# Which share of Si replaced by Sn brings SiC (zinc blende) to the wanted Young's modulus?

Our target is a Young's modulus of 207.6 GPa for SiC (zinc blende), within 4.0 GPa. We vary the share of Si replaced by Sn and calculate each setting with PET-OMAD-S in UPET 0.3.1. We restrict the search to 0, 25, 50, 75 and 100 %, since the setup allows runs at these settings only.

We begin with a run at 100 %, which gives 199.4 GPa.
At the outermost setting the first run gives a value that is too low. The remaining candidates all lie on one side, and the next run, with 50 %, gives 250.2 GPa.
The target lies between the results at 50 % and 100 %, so we run 75 % next, which lies between them. It gives 220.0 GPa.
No setting meets the tolerance. The neighbouring settings 75 % and 100 % bracket 207.6 GPa, and 100 % comes closest with 199.4 GPa. Interpolating linearly between them puts the target at about 90 %.